## Al2AsP (Cm): pressure required for a given minimum direct gap

Problem: at which pressure does the minimum direct gap of Al2AsP (Cm) reach 1.54 eV, within 0.01 eV? Calculations with PBEsol in GPAW 26.7.0 answer this. The calculations are restricted to the settings 0, 1.5, 3 and 6 GPa.

At 6 GPa, the first run yields 1.49 eV. The first run, made at the end of the available range, gave too low a value. This leaves the settings on one side only. Of these, 1.5 GPa is next, and it yields 1.58 eV. From the last two runs, a straight line puts the target near 3.5 GPa. Taking the closest setting, 3 GPa, gives 1.55 eV. The tolerance is met, so no further run is needed.